Target for Sc (hcp): a volume per atom of 24.6 Å³, within 0.1 Å³. I vary the pressure and calculate each setting with revPBE in GPAW 26.7.0. Runs are possible at 0, 1.5, 3 and 4.5 GPa only, so I have to work with those points.

First run at 0 GPa: 25.3 Å³. The value so far is too high. Since pressure lowers the volume per atom, I moved to 1.5 GPa, which gives 24.6 Å³. That is inside the tolerance, and I need no further runs.